This search asks which pressure gives Ga2TeSe (R3m) a density of 5.2 g/cm³, to within 0.1 g/cm³. Each step is a PBE+D3(BJ) calculation in VASP 6.6.1. Each candidate setting must come from this list: 0, 1, 2 and 3 GPa.

Starting at 3 GPa, we get 5.7 g/cm³. So far the result is too high, and physics points the way: pressure raises the density. The search therefore tries 2 GPa and obtains 5.6 g/cm³. Still short of the target, we push on to 1 GPa, which returns 5.5 g/cm³. The direction is right, the distance not yet. At 0 GPa, the value is 5.3 g/cm³. This one is within the tolerance, and the search finishes.